We're looking among 10 crystals of space group R3m that contain nitrogen for one with a band gap of 3.4 eV, give or take 0.2 eV. Each candidate is calculated with HSE06 in VASP 6.6.1, one after the other. The structures weren't relaxed again. They had been relaxed with r2SCAN before. Here's the mean atomic mass of each candidate, known before we start.

```
candidate   mean atomic mass (u)
ZrHf2N2                    95.24
AlGa6P4N3                  43.66
Ga2AsN                     57.09
NaCNO                      16.25
Ga2In5N7                   57.97
GaInAsN                    68.37
Ge2SiN4                    32.77
Ga3AlN4                    36.52
Al2In3AsN4                 52.94
ScAlN2                     24.99
```

Earlier results for crystals of space group R3m that contain nitrogen show that those with a higher mean atomic mass mostly have a smaller band gap. That gives us a way to choose the next candidate.

For the first run we take AlGa6P4N3 and get 0.0 eV. Too low. We go to a lower mean atomic mass and take ScAlN2, whose mean atomic mass is 24.99 u. That gives 4.2 eV. A linear estimate from the last two results points to a mean atomic mass of roughly 28.55 u. So we take Ge2SiN4, whose mean atomic mass is 32.77 u, and get 3.3 eV. This is close enough to the target of 3.4 eV, so the search can stop with this crystal.